The aim here is to find the biaxial strain in the (001) plane for which KI (CsCl type) has a band gap of 3.828 eV, to within 0.020 eV. Calculations were carried out with VASP 6.6.1 at the LAK level. Runs are available at 0, +1, +2 and +3 % and at no other settings.

A calculation at 0 % gives a value of 4.064 eV. Since the first run was made at an extreme setting and the value obtained was too high, the remaining settings all lie on one side. Of these, +2 % is the next, and it gives 3.841 eV. This meets the target within the tolerance, and the search is therefore complete.